What pressure brings the lattice parameter c of Ta2C (CdI2 type) to 4.9248 Å? We accept anything within 0.0030 Å and find it with r2SCAN calculations in VASP. The list of possible settings is short: 0, 2.5, 5 and 7.5 GPa. Nothing outside that list can be run.

Starting at 0 GPa, we get 4.9466 Å. The result is too high. It helps to recall that pressure usually shortens the lattice parameters. Following that, we try 2.5 GPa, which gives 4.9327 Å. The linear estimate from the last two runs is about 3.9 GPa. We take 5 GPa, the nearest setting we have, which gives 4.9196 Å. No setting hits the target here. The neighbours 2.5 GPa and 5 GPa bracket 4.9248 Å, yet both miss by more than the tolerance. The nearest result comes from 5 GPa, at 4.9196 Å, and a straight line between the two puts the crossing near 4.0 GPa.

The table below lists every run from this section, in the order we ran them.

<table>
<tr><th>pressure (GPa)</th><th>c (Å)</th></tr>
<tr><td>0</td><td>4.9466</td></tr>
<tr><td>2.5</td><td>4.9327</td></tr>
<tr><td>5</td><td>4.9196</td></tr>
</table>